Adjusting the strain along [110] under uniaxial stress to obtain a target maximum zone-centre phonon frequency without LO shift for Sc2AlGaN4 (I-4)

To locate the strain along [110] under uniaxial stress giving a maximum zone-centre phonon frequency without LO shift of 669.8 cm⁻¹ (within 1.0 cm⁻¹) for Sc2AlGaN4 (I-4), a series of r2SCAN calculations was run in the unnamed plane-wave code. The grid of settings comprised -3, -1.5, 0, +1.5 and +3 % only.

The search began at -1.5 %, where the value was 662.8 cm⁻¹. The result fell short of the target. With only one point available, the direction of change was unknown, and a further run at 0 % gave 656.9 cm⁻¹. A linear estimate from the last two runs placed the target near -3.3 %, so the next run was made at -3 %, the closest available setting. It gave 669.6 cm⁻¹. With this result inside the tolerance, the search ended.